Setting the biaxial strain in the plane normal to [001] to hit a target shortest interatomic distance for ScAl3 (Cu3Au type)

I looked for the biaxial strain in the plane normal to [001] at which ScAl3 (Cu3Au type) has a shortest interatomic distance of 2.853 Å, within 0.004 Å. The runs used LDA in the unnamed plane-wave code. Keep in mind that the settings are limited to -3, -2.4, -1.8, -1.2, -0.6 and 0 %.

I began with a run at -1.8 %. It came out at 2.800 Å. So far the value is too low. Since stretching a crystal usually moves its atoms apart, the next setting should be -1.2 %. It gives 2.817 Å. From the last two runs, a linear estimate gives roughly +0.07 %. So I ran 0 %, the nearest setting. That gave 2.851 Å. This lies within the tolerance of the target. The search took three runs.